**Search among films that contain magnesium for a given ionisation energy**

Aim: find which of 11 films that contain magnesium has an ionisation energy of 5.97 eV, within 0.10 eV. The ionisation energy is calculated with LDA in GPAW, one candidate at a time. The structures used here come from a relaxation with PBE. That step came first.

The band gap of every candidate is known from earlier calculations:

```
candidate          crystal structure                    film  band gap (eV)
Na2MgZnSb2(100)                    –  9 Å, Mg at the surface            0.3
Mg2PBr(11-20)                    R3m                  16.9 Å            0.7
MgSnS2(110)                   P4/mmm                   5.6 Å            0.8
MgTa2O6(001)                P4_2/mnm                  18.5 Å            2.7
MgGeO3(001)                     C2/c                  10.3 Å            2.1
MgCd2Te2Se(11-20)               P3m1                   4.5 Å            2.1
MgZnO2(11-20)                    R3m                   4.9 Å            1.9
Mg4Te3Se(11-20)                 P3m1                  11.3 Å            2.3
MgTe(10-10)                 wurtzite                  16.0 Å            2.2
Mg5CdO6(100)                    C2/m                  13.9 Å            1.0
MgTi2O5(001)                    Cmcm                   5.1 Å            2.6
```

Among films that contain magnesium, a larger band gap mostly goes with a higher ionisation energy, according to earlier results. We use this to choose the next candidate.

First candidate: MgSnS2(110). Its ionisation energy comes out at 4.30 eV.

The result is too low. Next is a crystal with a larger band gap: MgGeO3(001), with 2.1 eV. It gives 6.97 eV.

Too high. So the next candidate has a smaller band gap. This is Mg5CdO6(100), at 1.0 eV. Result: 4.78 eV.

Below the target. Next candidate: MgZnO2(11-20), with a larger band gap of 1.9 eV. Result: 5.88 eV.

This is the crystal we were looking for. No further candidate is needed.